Dependence of the linear thermal expansion coefficient at 300 K of MgO (rock salt) on the share of Mg replaced by Zn

For MgO (rock salt), the share of Mg replaced by Zn is varied until the calculated linear thermal expansion coefficient at 300 K equals 11.13 ×10⁻⁶/K within 0.10 ×10⁻⁶/K. All runs use PBEsol in VASP. Calculations are available only at the settings 0, 25, 50, 75 and 100 %.

Starting at 75 %, the calculation produces 12.87 ×10⁻⁶/K. Since the result is too high and its dependence on the setting is not yet known, a second calculation is made at 100 %, giving 13.87 ×10⁻⁶/K. A linear estimate from the last two results places the target near 32 %. The closest setting that can be used is 25 %, and it yields 11.35 ×10⁻⁶/K. The last step went in the right direction but not far enough, so the next run is made further on, at 0 %. It gives 10.73 ×10⁻⁶/K. The search ends without a suitable setting. The target of 11.13 ×10⁻⁶/K falls between the results for the neighbouring settings 0 % and 25 %, yet both lie outside the tolerance. The nearest result is that of 25 %, at 11.35 ×10⁻⁶/K, and linear interpolation places the target at about 16 %.